This entry searches for the biaxial strain in the (110) plane at which the minimum direct gap of Al2BAs3 (I-4m2) is 1.03 eV, allowing 0.01 eV. r2SCAN calculations in GPAW supply the values. These calculations start from structures relaxed earlier with PBEsol. For reference, the settings that can be run are -1.5, -1, -0.5 and 0 %. Values in between cannot be computed directly.

The run at 0 % comes out at 1.13 eV. The value from the first run, taken at an end of the range, was too high. The settings left to try all lie on the same side of it. Of these, -1 % is next, with a result of 1.06 eV. The straight line through the two latest points crosses the target at roughly -1.43 %. At -1.5 %, the nearest setting, the value is 1.03 eV. The target of 1.03 eV is now met within the tolerance, so the search ends after three runs.